In this exercise, the biaxial strain in the (0001) plane is varied until the strain normal to the plane of GaInAsP (R3m) equals 0.289 % within 0.050 %. The values are calculated with r2SCAN+D3(BJ) using GPAW 26.7.0. Runs may be carried out at -1, -0.5, +0.5 and +1 %, and at no other settings.

The calculation at +0.5 %, our starting point, gives -0.265 %.

We know from physics that a crystal that is stretched in a plane usually gets thinner across it. With the present value too low, the appropriate next setting is -0.5 %, and the calculation there gives 0.268 %.

This agrees with the target within the tolerance, and the search concludes.